This search looks for the share of Pb replaced by Ge that brings the mean nearest-neighbour distance of MgHgPb2As4 (I-4) to 2.5864 Å within 0.0080 Å. All runs use r2SCAN in VASP 6.6.1. The available settings are 0, 25, 50, 75 and 100 %, and runs at settings in between are not possible.

Starting at 50 %, the calculation gives 2.5295 Å. As the value is below the target and the direction is not yet known, a run at 25 % follows. The result is 2.5835 Å. With this result inside the tolerance, no further runs are needed.